### Finding the biaxial strain in the (100) plane that gives MoB (Cmcm) the wanted volume per atom

Goal: the biaxial strain in the (100) plane that brings the volume per atom of MoB (Cmcm) to 10.83 Å³, within 0.03 Å³. Each run is a calculation with r2SCAN in the unnamed code. Runs are possible only at the following settings: 0, +1.2, +2.4 and +3.6 %.

I start at 0 %, which gives 10.30 Å³. The value so far is too low. Since stretching a crystal usually gives it more volume, the next run moves to +1.2 %, which gives 10.46 Å³. From the last two runs, a linear estimate gives +4.0 %. The closest setting available is +3.6 %, and it gives 10.81 Å³. This meets the target of 10.83 Å³ within the tolerance, which ends the search.